Target: a volume per atom of 19.7 Å³ (within 1.0 Å³) among 10 crystals of space group Im-3m. Candidates are calculated one at a time with PBE using the unnamed code.

The mean atomic mass is already known for each candidate:

```
candidate  mean atomic mass (u)
GaH6                      10.82
K4Sn                      55.02
Ir3O                     148.16
Mg7Se                     31.14
MnSi4                     33.46
ZnSe3                     75.57
Mg3TiB4                   20.50
Na4Bi                     60.19
Pb3O                     159.40
CuH3                      16.64
```

Within crystals of space group Im-3m, earlier data link a higher mean atomic mass with a larger volume per atom in most cases. This guides the choice, and the rule is not applied beyond crystals of space group Im-3m.

Na4Bi comes first and gives 40.8 Å³.

The next candidate, GaH6, has a lower mean atomic mass of 10.82 u and gives 5.4 Å³.

The last two results, joined by a straight line, point to a mean atomic mass of about 30.76 u. Of the remaining crystals, Mg7Se (31.14 u) is nearest, with 22.6 Å³.

Too high: the search moves to a lower mean atomic mass, choosing Mg3TiB4 (20.50 u). The result is 11.5 Å³.

Search ended without a match. The results so far and the search rule place the wanted crystal at a mean atomic mass between 20.50 u and 31.14 u, but none of the untried candidates falls in that range. The closest result was that of Mg7Se, at 22.6 Å³.